This search looks for the biaxial strain in the (0001) plane that gives MgZnO2 (R3m) a volume per atom of 11.658 Å³, within 0.040 Å³. All runs use PBEsol in VASP. Only a fixed set of settings is available for runs, namely -2.4, -1.2, 0, +1.2 and +2.4 %.

The first run, at 0 %, gives 11.858 Å³.

So far the result is too high. The physics helps here: stretching a crystal usually gives it more volume. Following that, we go to -2.4 %, which gives 11.502 Å³.

Drawing a straight line through the last two results puts the target near -1.3 %. We run the closest setting, -1.2 %, and get 11.681 Å³.

That lands within the tolerance, so we are done after three runs.

Below is the complete run log for this search, in the order the runs were made.

```
strain (%)  volume per atom (Å³)
0                         11.858
-2.4                      11.502
-1.2                      11.681
```